Using PET-OMAD-S in UPET 0.3.1, we calculate the lattice parameter b of MgZnBr4 (single layer) at several values of the share of Br replaced by Cl until it reaches 6.476 Å, within 0.020 Å. Here the available settings are 0, 12.5, 75 and 100 %, and results exist for no others.

We begin at 0 % and obtain 6.524 Å. We started at one end of the available settings, and the value there is too high. Only the settings on the opposite side can help, so the next run uses 75 % and yields 6.278 Å.

On a straight line through the last two points, the target lies at about 15 %. The closest setting we can use is 12.5 %, and there the result is 6.471 Å. This is within the tolerance, so the search ends here after three runs.

Each run mentioned above appears once in the table that follows, in the order it was done.

| share replaced (%) | b (Å) |
|---|---|
| 0 | 6.524 |
| 75 | 6.278 |
| 12.5 | 6.471 |